In this example we wanted to know at which biaxial strain in its plane the ionisation energy of WSe2 (single layer) reached 5.22 eV, within 0.01 eV. We answered this with PBEsol calculations in Quantum ESPRESSO. We restricted ourselves to 0, +1, +2 and +4 %, because no calculations could be carried out at any other setting.

We began with a run at +1 %, which gave 5.17 eV. That was too low. To learn which way the value changed, we ran a second calculation at +4 %, which gave 5.28 eV.

We drew a straight line through the last two results. It crossed the target at about +2.4 %, so we ran the nearest available setting, +2 %, and got 5.22 eV. This met the target of 5.22 eV within the tolerance, so we stopped.